### Selection among sheets that contain titanium by work function

To identify which of 11 sheets that contain titanium has a work function of 4.91 eV within 0.04 eV, we compute the work function of individual candidates sequentially with PBE in VASP. Previously calculated values of the mean nearest-neighbour distance are available for all candidates and are reported in the table that follows.

```
candidate     mean nearest-neighbour distance (Å)
TiCl2                                      2.4823
Zr2Ti2Te3Se5                               2.6334
TiGeSe2S2                                  2.4749
HfTiTe2Se2                                 2.6692
ZrTiTaS6                                   2.4737
TiReSe4                                    2.5292
TiMoSe2S2                                  2.4652
HfTiPTe2                                   2.6605
TiSnSeS3                                   2.4877
ZrTiTe4                                    2.8227
TiSe2                                      2.5647
```

The choice of the next candidate is informed by earlier results for sheets that contain titanium, in which the work function tends to be smaller where the mean nearest-neighbour distance is larger.

Calculation of the work function of HfTiTe2Se2, the first candidate, gives 4.98 eV. The result being too high, the search proceeds to ZrTiTe4, whose mean nearest-neighbour distance of 2.8227 Å is larger. It returns 4.88 eV. This crystal is therefore the one sought, and the search ends after two runs.